At which biaxial strain in the (0001) plane does the minimum direct gap of MoSe2 (P6_3/mmc) reach 1.61 eV, within 0.02 eV? This question is answered by calculations with PBE+D3(BJ) in the unnamed code. Calculations can be carried out only at the following settings: -1.6, -0.8, 0, +0.8 and +1.6 %.

A first calculation is made at 0 %. The result is 1.46 eV. This lies below the target. A second run at -0.8 % is needed to establish the direction, and it gives 1.54 eV. According to a straight line through the last two points, the target lies at roughly -1.50 %. At -1.6 %, the nearest available setting, the value is 1.62 eV. This result lies within the tolerance of the target, and the search ends here.

For reference, the following table summarises every run in the sequence in which it was performed.

```
strain (%)  minimum direct gap (eV)
0                              1.46
-0.8                           1.54
-1.6                           1.62
```